At which biaxial strain in the (0001) plane does the density of Sc6FeSb2 (P-62m) reach 4.969 g/cm³, within 0.008 g/cm³? To answer this, calculations with PBEsol in VASP are run at several settings. In answering it, we can draw only on calculations at -3, -2, -1 and 0 %, the settings at which runs are possible.

At -3 %, the initial run gives a value of 5.130 g/cm³. The result up to this point is too high. It is known that stretching a crystal usually lowers its density, so the setting has to be shifted accordingly, and with -1 % the calculation gives 5.025 g/cm³. From the last two points, a straight line hits the target at about +0.1 %. Running at 0 %, as close as the settings allow, yields 4.971 g/cm³. That is within the tolerance around the target of 4.969 g/cm³, which brings the search to an end.

All of the calculations mentioned above appear in the table below, listed in the order in which they were run.

| strain (%) | density (g/cm³) |
|---|---|
| -3 | 5.130 |
| -1 | 5.025 |
| 0 | 4.971 |